Which shear strain ε_xy gives Si (diamond) a minimum direct gap of 2.26 eV, within 0.02 eV, is the question here, and calculations with PBE in the unnamed plane-wave code settle it. Only the settings 0, +0.29, +0.57, +0.86, +1.14, +1.43, +1.71 and +2 % enter the calculations, so the answer must come from among them.

A first run at 0 % returns 2.55 eV.

With the first run at the edge of the range and its value too high, every remaining candidate lies on one side. The search turns to +1.14 % and obtains 2.33 eV.

The linear estimate from the last two runs points to about +1.50 %. We run the nearest available setting, +1.43 %, and obtain 2.27 eV.

The value now falls within the tolerance, which ends the search after three runs.